### Selecting from crystals that contain indium by density

Candidates from 11 crystals that contain indium are calculated one by one with PBE+D3(BJ) in GPAW 26.7.0 until one has a density of 5.32 g/cm³ within 0.04 g/cm³.

Known values of mean atomic mass for the candidates are given below.

<table>
<tr><th>candidate</th><th>mean atomic mass (u)</th></tr>
<tr><td>In4SeS3 (P3m1)</td><td>79.30</td></tr>
<tr><td>AlGa2In9Te3Se9 (P31m)</td><td>95.56</td></tr>
<tr><td>In2Se3 (Imm2)</td><td>93.31</td></tr>
<tr><td>Al3GaIn4Se4S4 (Pm)</td><td>65.88</td></tr>
<tr><td>Cs2InAgCl6 (Fm-3m)</td><td>70.12</td></tr>
<tr><td>In4TeSe2S (P3m1)</td><td>97.11</td></tr>
<tr><td>InS (C2/m)</td><td>73.44</td></tr>
<tr><td>AlGa3In4Se4S4 (Pm)</td><td>71.22</td></tr>
<tr><td>In2PI (R3m)</td><td>96.88</td></tr>
<tr><td>VInTe4 (P-6m2)</td><td>112.69</td></tr>
<tr><td>GaIn3As3P (Pmm2)</td><td>83.74</td></tr>
</table>

The choice uses the trend found earlier for crystals that contain indium: a higher mean atomic mass mostly comes with a higher density.

The search begins with AlGa2In9Te3Se9, with a density of 5.45 g/cm³. This is too high, so a crystal with a lower mean atomic mass follows: In2Se3 (93.31 u), which gives 5.42 g/cm³. Since the result is too high, we turn to a lower mean atomic mass and take GaIn3As3P (83.74 u). It gives 5.29 g/cm³. This crystal matches the target of 5.32 g/cm³ within tolerance and is the one sought, found after three runs.